Which thickness of a film with (100) faces gives Zr2Hf2CuAu (C2/m) a density of states near the Fermi level of 1.96 states/eV per atom, to within 0.05 states/eV per atom? Runs with PBEsol in GPAW 26.7.0 settle the question. For this task, you pick your runs from 5.6, 11.2, 16.9 and 22.5 Å and from nothing else.

You start at 22.5 Å and obtain 0.96 states/eV per atom. The first value is too low, and the setting behind it already lies at the edge of the range. The remaining candidates all lie on one side, and 11.2 Å comes next. It yields 1.43 states/eV per atom. Still short of the target, you push on to 5.6 Å. The result is 1.99 states/eV per atom. With this result the search is complete.